At which strain along [0001] under uniaxial stress does V2AlC (P6_3/mmc) reach a density of 4.826 g/cm³, within 0.006 g/cm³? This is determined by calculations with PET-OMat-S in UPET. Runs exist for 0, +1, +2 and +3 % only. Other settings are not covered.

The search starts at 0 %, which gives 4.868 g/cm³.

+2 % is chosen next. The value so far is too high, and stretching a crystal usually lowers its density. The run with +2 % gives 4.814 g/cm³.

Between 0 % and +2 % lies the target. The intermediate setting +1 % gives 4.842 g/cm³.

No setting reaches the target. +1 % and +2 % are neighbouring settings whose results bracket 4.826 g/cm³, but neither lies within the tolerance. The closest is +2 %, with 4.814 g/cm³. Linear interpolation between the two results reaches 4.826 g/cm³ at about +1.6 %.